# A target ionisation energy among films with (10-10) faces

Among 12 films with (10-10) faces, I looked for one with an ionisation energy of 7.17 eV, give or take 0.10 eV. Each candidate was calculated separately with PBEsol in VASP. Here is the band gap for each candidate, taken from earlier calculations:

```
candidate               crystal structure                     film  band gap (eV)
Cd3Se2S(10-10)                          –   11 Å, S at the surface            1.2
ScIn3N4(10-10)                          –  12 Å, Sc at the surface            0.7
ScAuO2(10-10)                    P6_3/mmc                    8.4 Å            1.9
Al2Ga2In2Sb3As3(10-10)                  –   7 Å, Sb at the surface            0.1
VInC2(10-10)                       P6_3mc                    5.9 Å            0.2
Li2ZrF6(10-10)                      P-31m                    8.6 Å            6.8
RbZnBr3(10-10)                   P6_3/mmc                   12.7 Å            3.2
BN(10-10)                        wurtzite                   13.2 Å            3.8
Mg3ZnO4(10-10)                          –  12 Å, Zn at the surface            2.1
InSb(10-10)                      wurtzite                   11.9 Å            0.6
NaSrAs(10-10)                       P-62m                   13.5 Å            0.5
BeO(10-10)                       wurtzite                   14.0 Å            5.8
```

Earlier results for films with (10-10) faces show that a larger band gap mostly goes with a higher ionisation energy, so that's a useful guide for picking the next candidate.

The first candidate is Cd3Se2S(10-10), and its ionisation energy comes out at 5.85 eV.

The value falls short, so the search moves to a larger band gap. BN(10-10), with 3.8 eV, comes out at 6.47 eV.

From the last two results, a linear estimate gives a band gap of about 6.7 eV. Of the remaining crystals, Li2ZrF6(10-10) is nearest with 6.8 eV. Its result is 8.80 eV.

Since the result is above the target, I picked a crystal with a smaller band gap, BeO(10-10) with 5.8 eV, and got 7.12 eV.

This one meets the target of 7.17 eV, so the search ends here after four runs.